Calculations with UPET 0.3.1, using PET-OMat-S, are employed to determine the strain along [0001] under uniaxial stress at which the c-axis lattice thermal conductivity at 300 K of Al2O3 (R-3c) equals 32.0 W/(m K) to within 0.2 W/(m K). Calculations are, however, available only at -3, -2, -1 and 0 %, so the answer must be drawn from these settings alone.

The first run, at 0 %, gives 30.3 W/(m K). -2 % is taken next, because the first run, made at the outermost setting, returned a value that was too low and so left only one direction open. The value at -2 % is 33.4 W/(m K). Taking the last two results to lie on a straight line gives an estimate of about -1.1 %, and the run is made at the nearest available setting, -1 %. It gives 31.9 W/(m K). The result lies within the tolerance, so no further runs are needed.